Calculations with PBE+D3(BJ) in VASP 6.6.1 are used to search 12 crystals that contain tungsten for one with a formation energy of -0.628 eV/atom, within 0.030 eV/atom. Only one candidate is calculated at a time. Earlier calculations provide the volume per atom for every candidate, as given in the following table.

| candidate | volume per atom (Å³) |
|---|---|
| W4Te5Se3 (Pm) | 23.0 |
| W3MoTe2SeS5 (Pm) | 19.6 |
| TaWS4 (P2/m) | 17.8 |
| WS3 (P6/mmm) | 27.4 |
| W4As3Te2Br3 (Pm) | 21.8 |
| ZrTaW2Se8 (Pmm2) | 21.2 |
| W4Se3S5 (P3m1) | 18.3 |
| ReWSeS3 (Cm) | 17.7 |
| NbWTe2Se2 (P3m1) | 22.6 |
| NbW3Se8 (Pmm2) | 20.1 |
| WSeS (C2/m) | 18.7 |
| NbWTe4 (Pmn2_1) | 24.8 |

Among crystals that contain tungsten, a larger volume per atom has mostly been found to go with a higher formation energy. The choice of candidates is guided accordingly. The first candidate is W3MoTe2SeS5, and its formation energy is found to be -0.676 eV/atom. This is too low, so a crystal with a larger volume per atom is taken next: NbW3Se8, whose volume per atom is 20.1 Å³. It gives -0.624 eV/atom. This crystal is therefore the one sought, and the search is ended.